Among 8 crystals that contain selenium, we seek a band gap of 0.56 eV, within 0.02 eV. Each trial is one BLYP calculation in Quantum ESPRESSO. The geometries come from an earlier relaxation with another method, LDA. For each candidate, the mean atomic mass is given:

| candidate | structure | mean atomic mass (u) |
|---|---|---|
| Cd2TeSe | P-4m2 | 107.8 |
| Cd4Te3Se | P-43m | 113.9 |
| Cd4TeSe3 | P-43m | 101.8 |
| Cd6Te3SeS2 | Cm | 100.0 |
| Mg6Te3SeS2 | Cm | 56.0 |
| Hg6Te3SeS2 | Cm | 144.1 |
| CdSe | zinc blende | 95.7 |
| Zn6Te3SeS2 | Cm | 76.5 |

Earlier results for crystals that contain selenium show that a higher mean atomic mass mostly goes with a smaller band gap. This guides the choice.

1. First, Mg6Te3SeS2. Its band gap comes out as 2.30 eV.
2. To bring the value down, we choose a higher mean atomic mass. Cd2TeSe has 107.8 u and gives 0.53 eV.
3. The last two results, on a straight line, meet the target at a mean atomic mass of about 106.9 u. Nearest among those left: Cd4TeSe3, 101.8 u, giving 0.55 eV.

Its value matches 0.56 eV within the tolerance, so this is the crystal looked for.